The task was to set the share of Ge replaced by Fe so that GeTe (R3m) had a lattice parameter a of 4.2001 Å, within 0.0020 Å. Calculations with PET-OMat-S in UPET answered it. The answer had to come from runs at 0, 3.7, 6.25 and 12.5 %. Those were the only settings allowed.

At 12.5 %, the first run gave 4.1799 Å.

The first run sat at the edge of the available settings, and its value came out too low. That left one side to search. 3.7 % came next and gave 4.2066 Å.

Fitting a straight line to the last two points gave about 5.8 %. At 6.25 %, the nearest available setting, the value was 4.1987 Å.

The result was close enough to the target of 4.2001 Å. The search ended after three runs.

The table below lists all runs in the order they were made.

| share replaced (%) | a (Å) |
|---|---|
| 12.5 | 4.1799 |
| 3.7 | 4.2066 |
| 6.25 | 4.1987 |